For Ca3Ga (Fm-3m), the pressure giving a Fermi velocity of 3.43 ×10⁵ m/s, within 0.02 ×10⁵ m/s, is located through BLYP calculations in VASP. Only the following settings are available for runs: 0, 2, 4 and 6 GPa.

Starting at 0 GPa gives 3.77 ×10⁵ m/s. The first run already used a setting at the end of the range, and its value came out too high. That leaves only the settings on one side of it, so the next run uses 4 GPa. It gives 3.42 ×10⁵ m/s.

This is close enough to 3.43 ×10⁵ m/s. The search is complete. Exactly 3.43 ×10⁵ m/s corresponds to roughly 3.89 GPa, by interpolation between the runs.